### Finding the pressure that gives Al (fcc) a chosen Fermi velocity

The question is what pressure brings the Fermi velocity of Al (fcc) to 14.886 ×10⁵ m/s, give or take 0.010 ×10⁵ m/s. It is settled by PBE calculations in VASP. Calculations are limited to 0, 2.5, 5 and 10 GPa.

The search begins at 10 GPa, which gives 14.739 ×10⁵ m/s. 2.5 GPa comes next and gives 14.880 ×10⁵ m/s. The opening run, made at the end of the range, came out too low, which left only one direction to search. That meets the target of 14.886 ×10⁵ m/s within the tolerance, so no further runs are needed.